# Biaxial strain in the (0001) plane needed for a chosen volume per atom in Nb3CoS6 (P6_322)

The aim here is to find the biaxial strain in the (0001) plane at which Nb3CoS6 (P6_322) has a volume per atom of 16.58 Å³, give or take 0.05 Å³. Each run uses SevenNet-0 in SevenNet. Runs can be done only at -3, -1.5, 0 and +1.5 %, and at no other settings.

We start at 0 %, which gives 16.97 Å³. So far the result is too high, and stretching a crystal usually gives it more volume. That points to −3 %, and the run there gives 16.26 Å³. By a linear estimate from the last two points, the target sits at about −1.6 %. The run at −1.5 %, the closest available, gives 16.61 Å³. That is within tolerance of the target, so the search stops here after three runs.